Task: find the biaxial strain in the (11-20) plane at which the band gap of SiO2 (P3_221) reached 5.73 eV, within 0.01 eV. Calculations were run with PBEsol in Quantum ESPRESSO 7.5. Runs were possible only at -1.5, -0.75, 0, +0.75 and +1.5 %.

The series began at 0 %, with a result of 5.79 eV. Too high. With only one point the direction was not known, so a second run followed at +1.5 %, giving 5.72 eV. The result lay within the tolerance, so the search stopped there.